For Sc3Al2N5 (R-3m), the biaxial strain in the (0001) plane is varied until the volume per atom comes within 0.04 Å³ of 10.08 Å³. All runs use PBE in VASP. Only -4.5, -3, -1.5 and 0 % can be used as settings.

The first calculation is done at 0 %. It gives 10.31 Å³. So far the result is too high. Since stretching a crystal usually gives it more volume, the search moves to -3 %. The value there is 9.81 Å³. The last two points, joined by a straight line, meet the target at about -1.4 %. The closest setting on offer is -1.5 %. There the value is 10.06 Å³. The result meets the target within the tolerance. No further runs are needed.